Screening films that contain tellurium by ionisation energy

The question was which of 12 films that contain tellurium has an ionisation energy of 5.945 eV, within 0.050 eV. I calculated the ionisation energy one candidate at a time with HSE06@PBE in GPAW. Relaxation of the structures was done earlier, with PBEsol.

For each candidate, the band gap is known from previous calculations:

```
candidate          crystal structure                    film  band gap (eV)
Mg3Te2S(110)                       –  12 Å, S at the surface            1.3
Ge2SnTe2Se(010)                   Cm                   8.3 Å            1.0
Zr3Sn3Te2S10(110)                  –  8 Å, Te at the surface            1.1
CaPbTeSe(11-20)                    –  9 Å, Se at the surface            2.1
GeTe2O6(010)                  P2_1/c                   6.9 Å            3.7
MgCdTeS(11-20)                     –  8 Å, Te at the surface            2.1
PbTe(001)                  rock salt                  12.9 Å            1.4
ZnCdTeSe(11-20)                 P3m1                   8.6 Å            2.5
Pb2TeS(11-20)                   P3m1                   4.3 Å            1.6
Mg3HgTe3S(11-20)                P3m1                   8.9 Å            2.4
Ge5Te3S2(010)                     Cm                   6.0 Å            0.9
CdTe(10-10)                   P3_121                   5.2 Å            1.3
```

Earlier results for films that contain tellurium show that those with a larger band gap mostly have a higher ionisation energy as well, so I used that to guide the choice.

First up was Ge2SnTe2Se(010), with a result of 4.854 eV. With the result too low, CaPbTeSe(11-20) came next because of its larger band gap (2.1 eV). It gave 4.867 eV. To bring the value up, I chose GeTe2O6(010), with a larger band gap of 3.7 eV, and it gave 7.409 eV. A linear estimate from the last two results gives a band gap of about 2.8 eV. The nearest candidate still left was ZnCdTeSe(11-20) (2.5 eV), which gave 6.066 eV. The last two results, joined by a straight line, point to a band gap of about 2.4 eV. Among those left, Mg3HgTe3S(11-20) is closest with 2.4 eV. Its result was 5.883 eV. Unfortunately, the search ended without finding it. What the results and the search rule point to is a band gap between 2.4 eV and 2.5 eV, and there is no untested candidate left in that range. The closest value was that of Mg3HgTe3S(11-20), at 5.883 eV.